Finding the biaxial strain in the (10-10) plane at which LaZnNi2 (P6_3/mmc) reaches a target mean nearest-neighbour distance

At what biaxial strain in the (10-10) plane is the mean nearest-neighbour distance of LaZnNi2 (P6_3/mmc) equal to 2.6643 Å, within 0.0020 Å? We answer with MACE-MPA-0 runs in MACE. The available settings are limited to -1.5, 0, +1.5 and +3 %.

Run 1, at 0 %, gives 2.6475 Å. Because stretching a crystal usually moves its atoms apart, a result that is too low calls for +1.5 % next. It gives 2.6557 Å.

A linear estimate gives about +3.1 %. The nearest setting that can be run is +3 %. It gives 2.6634 Å. This matches 2.6643 Å within the tolerance, which ends the search.